**Finding a crystal with a wanted band gap among crystals that contain lutetium**

Among 11 crystals that contain lutetium, which has a band gap of 2.611 eV? We accept a deviation of 0.200 eV. The band gap comes from PBEsol calculations in the unnamed plane-wave code, one candidate at a time.

We already know the formation energies from earlier calculations. They are:

| candidate | structure | formation energy (eV/atom) |
|---|---|---|
| Lu3N2 | R-3m | −1.5005 |
| Lu2ScAlO6 | P-6m2 | −3.4310 |
| Lu2BiN | P4/nmm | −1.3010 |
| LuYAl2O6 | Pmma | −3.3655 |
| Lu3MgO | Pm-3m | −1.1671 |
| LuNbO4 | I4_1/a | −3.1990 |
| Lu2Zr2O7 | Fd-3m | −3.4671 |
| LuScNb2O8 | I-4m2 | −3.0165 |
| LaLuSc2O6 | R3 | −3.5715 |
| LuScTa2O8 | I-4m2 | −3.0813 |
| LuScV2O8 | I-4m2 | −2.9902 |

Earlier results for crystals that contain lutetium link the two properties: a higher formation energy usually means a smaller band gap. We use this to choose.

The first candidate is LuYAl2O6. Its band gap comes out as 4.466 eV. That is too high. So we take a crystal with a higher formation energy: LuScV2O8, at −2.9902 eV/atom. It gives 2.745 eV. That matches the target of 2.611 eV. The search ends here.